## Finding a crystal with a chosen formation energy among crystals of space group Immm

Which of 12 crystals of space group Immm has a formation energy of -2.018 eV/atom, within 0.100 eV/atom? To find out, we calculate the formation energy of one candidate after another with MACE-MPA-0+D3(BJ) in MACE 0.3.16. The following table lists the mean nearest-neighbour distance of each candidate, taken from earlier calculations.

| candidate | mean nearest-neighbour distance (Å) |
|---|---|
| YAl4N5 | 2.03 |
| YGa4N5 | 2.10 |
| SrZn2O3 | 2.12 |
| YIn4N5 | 2.33 |
| LuTaO4 | 2.00 |
| HfSn3O8 | 2.08 |
| TiSi3O8 | 1.79 |
| YSc2In2N5 | 2.27 |
| TaNbP2O8 | 1.82 |
| HfTiSi2O8 | 1.83 |
| BaSr4O5 | 2.56 |
| Ba3SrO8 | 1.88 |

Among crystals of space group Immm, a larger mean nearest-neighbour distance has mostly gone together with a higher formation energy in earlier results. The search uses this as a guide.

We start with TiSi3O8, which gives -2.936 eV/atom. That is below the target, so we choose LuTaO4, whose mean nearest-neighbour distance of 2.00 Å is larger. It gives -3.448 eV/atom. Contrary to the rule of thumb, LuTaO4 lies further from the target than before. So the mean nearest-neighbour distance does not decide alone, and we go on. Since the value is too low, the next candidate is YIn4N5, with a larger mean nearest-neighbour distance of 2.33 Å. Its result is -0.279 eV/atom. From a linear estimate through the last two results, the target lies near a mean nearest-neighbour distance of 2.15 Å. The closest remaining candidate is SrZn2O3, at 2.12 Å, which gives -2.038 eV/atom. This crystal is the one sought, and the search ends with four runs in total.